**Minimum direct gap of Mg3NF3 (Pm-3m) as a function of biaxial strain in the (111) plane**

This section records a search for the biaxial strain in the (111) plane at which the minimum direct gap of Mg3NF3 (Pm-3m) equals 3.63 eV to within 0.04 eV. All runs used PBEsol in VASP. The answer has to come from runs at -1.2, 0, +1.2 and +2.4 %, as I cannot run at any other setting.

A first calculation at -1.2 % gives 3.78 eV. The first run was at an extreme setting and gave a value that was too high. Only settings on one side of it remain, so I continued with +1.2 %, which gives 3.52 eV.

The linear estimate from the last two runs is about +0.2 %. I used 0 %, the nearest setting available, and it gives 3.71 eV. Between the adjacent settings 0 % and +1.2 %, the results bracket 3.63 eV, but both miss it by more than the tolerance. The closest is 0 %, which gives 3.71 eV. Interpolating linearly, I would expect 3.63 eV at about +0.5 %.

The following table repeats each run described above, in the sequence in which it was made.

| strain (%) | minimum direct gap (eV) |
|---|---|
| -1.2 | 3.78 |
| 1.2 | 3.52 |
| 0 | 3.71 |